**Matching a wanted transverse speed of sound among crystals of two elements**

One by one, 12 crystals of two elements can be calculated with PET-OMat-S in UPET. The question is which of them has a transverse speed of sound of 2.02 km/s, within 0.06 km/s.

Earlier calculations supply one number per candidate, the mean nearest-neighbour distance:

| candidate | structure | mean nearest-neighbour distance (Å) |
|---|---|---|
| FePd3 | C2/m | 2.65 |
| Si7C | Pm | 2.14 |
| BaGa2 | P6/mmm | 2.93 |
| Mg2Pb | antifluorite | 2.99 |
| SiSn3 | P-4m2 | 2.72 |
| MnRh | CsCl type | 2.62 |
| Ni3Ge | Cu3Au type | 2.52 |
| Mo3N2 | R3m | 2.16 |
| Na2O | Pn-3m | 2.19 |
| Cu3Ag | Pmmn | 2.58 |
| HfRh3 | Cu3Au type | 2.78 |
| Mo3Ge | Pm-3n | 2.55 |

The search is guided by earlier results for crystals of two elements, in which a larger mean nearest-neighbour distance usually came with a lower transverse speed of sound.

For Mo3Ge, the first candidate, the result is 3.38 km/s. The result is too high. Aiming lower, we pick a candidate with a larger mean nearest-neighbour distance, namely Mg2Pb with 2.99 Å, and obtain 2.00 km/s. The value lies within the tolerance, which makes this crystal the answer to the search.